Which of 11 crystals that contain palladium had a density of 19.8 g/cm³, within 0.2 g/cm³? The density was calculated for one candidate at a time with r2SCAN in the unnamed code. The table gives the mean atomic mass of each candidate, known in advance.

| candidate | structure | mean atomic mass (u) |
|---|---|---|
| NiPdO2 | R-3m | 49 |
| Ti3Pd2 | I4/mmm | 71 |
| CuAuPd2Sn2 | P-3m1 | 118 |
| Pd2SiGe | P4/mmm | 78 |
| PdS | P4_2/m | 69 |
| CoPdGe2 | P2_1/c | 78 |
| In4Ni6AgPd | Pmm2 | 85 |
| NiPdSn2 | Pmc2_1 | 101 |
| La2Pd4As3P | Amm2 | 96 |
| PdIr3 | Cu3Au type | 171 |
| Pd3Sn | I4/mmm | 109 |

Among crystals that contain palladium, a higher mean atomic mass had mostly gone together with a higher density in earlier results. The search made use of this. First came NiPdSn2, and its density turned out to be 9.2 g/cm³. Too low, and the search moved to a higher mean atomic mass, choosing PdIr3 (171 u), which gave 19.8 g/cm³. This was the crystal in question, since its value lay within the tolerance of the target.